# Adjusting biaxial strain in the (001) plane to reach a target volume per atom in C (diamond)

To find the biaxial strain in the (001) plane at which C (diamond) has a volume per atom of 5.91 Å³ within 0.03 Å³, runs at several settings are calculated with PBEsol in Quantum ESPRESSO. Calculations are available only at -3, -1.5, 0, +1.5 and +3 %.

A first run at 0 % yields 5.63 Å³.

So far the value is too low. It is known that stretching a crystal usually gives it more volume, and this points to +1.5 % as the next setting. The calculation there gives 5.78 Å³.

A linear estimate from the two latest runs gives about +2.8 %. Running at +3 %, the closest available setting, yields 5.92 Å³.

This meets the target of 5.91 Å³ within the tolerance, which ends the search.